Calculations with LDA in CP2K are used to locate the strain along [010] under uniaxial stress at which TiSi2 (Fddd) has a volume per atom of 13.36 Å³, within 0.02 Å³. Calculations are available only at -1.5, -0.75, 0, +0.75 and +1.5 %.

The initial run is made at 0 % and gives 13.53 Å³.

It is known that stretching a crystal usually gives it more volume. Given a result that is too high, the search continued with −0.75 %, which gave 13.45 Å³.

A straight line through the previous two results crosses the target at about −1.59 %. Taking the nearest available setting, −1.5 %, yields 13.36 Å³.

This lies within the tolerance, and the search ends after three runs.